This section looks for the biaxial strain in the (001) plane at which LaLuAl2O6 (I-42m) has a mean nearest-neighbour distance of 2.0032 Å. A deviation of 0.0004 Å is allowed. The calculations use PBE in VASP 6.6.1. The set of possible settings is -1.5, -0.75, 0, +0.75 and +1.5 %, and no others can be run.

The search begins at 0 %. Here the result is 2.0021 Å. So far the result is too low. Since stretching a crystal usually moves its atoms apart, the next setting should be +1.5 %. The run with +1.5 % gives 2.0048 Å. The last two runs define a straight line. This line reaches the target at roughly +0.61 %. The run at the nearest setting, +0.75 %, gives 2.0033 Å. This result is within the tolerance of the target. The search ends here.